### NaFeO2 (C2/m): search over biaxial strain in the (001) plane for a target in-plane stress

Task: find the biaxial strain in the (001) plane at which the in-plane stress of NaFeO2 (C2/m) reached −4.218 GPa, within 0.400 GPa. Calculations were run with PBE in VASP 6.6.1. The runs were limited to -1.5, -0.75, +0.75 and +1.5 %. No other settings were possible.

A first calculation at +0.75 % gave 2.049 GPa. Result too high. Because more stretching needs more tensile stress, the search moved to −1.5 %, which returned −4.320 GPa. The result lay within the tolerance, so the search stopped there.